We want to find the biaxial strain in the (0001) plane at which SnC (R3m) has a band gap of 0.83 eV, to within 0.01 eV, using r2SCAN calculations in the unnamed plane-wave code. The geometries used here come from an earlier relaxation with PBE. Calculations are available only at the following settings: -1.5, -0.75, 0, +0.75 and +1.5 %.

We begin at −0.75 % and obtain 0.95 eV. Being above the target, this result calls for a second run to find the trend. At 0 % we obtain 0.91 eV. The last two runs, joined by a straight line, suggest about +1.50 %. We therefore try +1.5 %, the nearest available setting, which gives 0.72 eV. Drawing a straight line through the two most recent results, the target lies at roughly +0.63 %. At the nearest setting, +0.75 %, the result is 0.83 eV. Since this agrees with 0.83 eV within the tolerance, the search is complete after four runs.